## Picking one of the crystals that contain carbon by its elastic constant C11

The task is to find, among 14 crystals that contain carbon, a crystal whose elastic constant C11 is 520 GPa to within 20 GPa. Each candidate is calculated in turn with PET-OMat-S, using UPET 0.3.1.

The table below lists the formation energy of every candidate, taken from earlier calculations.

```
candidate   structure  formation energy (eV/atom)
Ti6NbCrC4       P-6m2                      −0.549
Zr3Al2W3C4      P-3m1                      −0.433
Cr4MoAs4C        P3m1                       0.012
NbV4MoC6        P-6m2                      −0.194
HfTi3C3N          R3m                      −1.136
Fe3GeC          Pm-3m                       0.002
Hf5Al2C3         R-3m                      −0.801
Si4GeC5         I-4m2                      −0.133
ScIn3C3      P6_3/mmc                       0.536
Mn6Cd2CN       P4/mmm                      −0.057
Ba2ScAsC        P-6m2                      −0.062
Hf2TiCN2        P-3m1                      −1.532
Ti4CN3         I4/mmm                      −1.580
Nb2C        CdI2 type                      −0.504
```

The choice of candidates is guided by earlier results for crystals that contain carbon, in which a higher formation energy mostly comes with a lower elastic constant C11.

1. The calculation for Zr3Al2W3C4, our first candidate, yields 307 GPa.
2. Since we are below the target, the next candidate should have a lower formation energy. We choose HfTi3C3N, whose formation energy is −1.136 eV/atom, and get 469 GPa.
3. A straight line through the last two results puts the target at a formation energy of about −1.357 eV/atom. Nearest remaining: Hf2TiCN2 (−1.532 eV/atom), which gives 459 GPa.
4. Contrary to the rule of thumb, Hf2TiCN2 takes us further from the target. Clearly the formation energy does not decide everything, and the search goes on. Since we are below the target, the next candidate should have a lower formation energy. We choose Ti4CN3, whose formation energy is −1.580 eV/atom, and get 535 GPa.

With this result the search is over, because this crystal is the one being sought.